**Determination of the biaxial strain in the (0001) plane giving a set density for CaH2O2 (P-3m1)**

For CaH2O2 (P-3m1), which biaxial strain in the (0001) plane gives a density of 2.28 g/cm³ within 0.01 g/cm³? Calculations with r2SCAN+D4 in VASP decide. Given: calculations can be carried out at 0, +1.5, +3 and +4.5 % and at no intermediate or further setting.

Run 1 (+3 %): 2.23 g/cm³. Result so far: too low. Known relation: stretching a crystal usually lowers its density. Next setting accordingly: +1.5 %. Value: 2.28 g/cm³. This is close enough to the target, and the search ends here after two runs.